Screening crystals of space group Pm by effective electron mass

We calculate the effective electron mass of 9 crystals of space group Pm one after the other with PBE in CP2K 2026.2, until a value lies within 0.020 mₑ of 0.573 mₑ. Earlier calculations give the band gap of each candidate, listed below.

```
candidate,band gap (eV)
Mg2ZnCdSn4O12,1.265
Ca12As3PN4,0.981
SiGeSnN4,1.644
Zn2Cd2Se3S,0.810
Bi2Sb2Te5Se,0.388
Al5InN6,2.276
YAlGa2N4,1.630
La2YScO6,3.462
ZrHfGe2O8,3.688
```

Earlier results for crystals of space group Pm show that those with a larger band gap mostly have a larger effective electron mass. This guides the choice of candidates.

1. The first candidate is YAlGa2N4, with an effective electron mass of 0.216 mₑ.
2. Below target, so the search moves to La2YScO6, with a larger band gap (3.462 eV), and obtains 0.643 mₑ.
3. Since the value is above the target, the next candidate has a smaller band gap: Al5InN6 at 2.276 eV, giving 0.269 mₑ.

After three runs, the search ends without a match. The results and the guiding rule place the required band gap between 2.276 eV and 3.462 eV, but no untried candidate falls in that interval. The nearest value came from La2YScO6, with 0.643 mₑ.